**Tuning the volume per atom of MnFeNi2P2 (Pmn2_1) by biaxial strain in the (001) plane**

Using Quantum ESPRESSO 7.5 with PBEsol, runs at several values of the biaxial strain in the (001) plane are made until the volume per atom of MnFeNi2P2 (Pmn2_1) is within 0.02 Å³ of 10.66 Å³. Runs are available only at the following settings: -1, 0, +1 and +2 %.

Starting at +2 %, the calculation gives 10.90 Å³. Going to +1 % is the natural next step, because the value is too high and stretching a crystal usually gives it more volume. The run at +1 % gives 10.77 Å³.

From a straight line through the two latest results, the target should be reached at roughly +0.2 %. At 0 %, the nearest setting available, the result is 10.65 Å³. This is close enough to 10.66 Å³, so no further runs are needed.

The table below lists all of these runs in the order in which they were made.

```
strain (%),volume per atom (Å³)
2,10.90
1,10.77
0,10.65
```